### The strain normal to the plane of NbFePb2O6 (P4/mmm) as a function of biaxial strain in the (001) plane, with a search for a target value

For NbFePb2O6 (P4/mmm), I want the biaxial strain in the (001) plane that puts the strain normal to the plane at -1.5 %, within 0.3 %. The runs use PBE in VASP. I can give results for -2.4, -1.2, +1.2 and +2.4 % only, since these are the settings at which runs are possible.

Starting at -2.4 %, I get 2.8 %. The value so far is too high. Since a crystal that is stretched in a plane usually gets thinner across it, I moved to +1.2 %, which gave -1.3 %. This result is within the tolerance, which ends the search after two runs.